Let's search 12 crystals of space group P4mm for one whose shear modulus comes to 127.99 GPa, within 5.00 GPa, calculating one candidate at a time with PET-OMAD-S in UPET 0.3.1.

Here is the mean nearest-neighbour distance for every candidate, taken from earlier calculations:

```
candidate     mean nearest-neighbour distance (Å)
CaSc2Si2                                    2.674
CaSc2Ge2                                    2.682
W3MoSi5Ge3                                  2.607
Ca6As2Br3Cl3                                2.846
CaSc2Sn2                                    2.889
CsSc2AsC                                    2.550
Ga2InAsP2                                   2.493
Nb2V2CN3                                    2.068
Al3CoNiRu                                   2.493
Hf2Si2PCl                                   2.602
K2Ca2SbAs                                   3.129
Al3NiIrRu                                   2.530
```

Going by earlier results for crystals of space group P4mm, those whose mean nearest-neighbour distance is larger mostly have a shear modulus that is lower. That steers the next pick. First up is K2Ca2SbAs, at 10.01 GPa. This undershoots. The search turns to CsSc2AsC, whose mean nearest-neighbour distance is smaller at 2.550 Å. The result is 13.06 GPa. Below the target. Next is Nb2V2CN3, whose mean nearest-neighbour distance is smaller at 2.068 Å, giving 127.66 GPa. Here we have it: this crystal is the one we wanted.